Finding the biaxial strain in the (010) plane that gives ScNb2AlO8 (C222) a wanted density

We determine the biaxial strain in the (010) plane for which the density of ScNb2AlO8 (C222) equals 4.15 g/cm³ within 0.01 g/cm³, and we do so by running PET-OMat-S calculations in UPET. The calculations are possible at 0, +1.2, +2.4 and +3.6 % and at no other setting.

The first run, at 0 %, gives 4.18 g/cm³.

The current value is too high, and stretching a crystal usually lowers its density. The next setting is therefore +1.2 %. It returns 4.15 g/cm³.

The search stops here, with two runs in total, because this value matches 4.15 g/cm³ closely enough.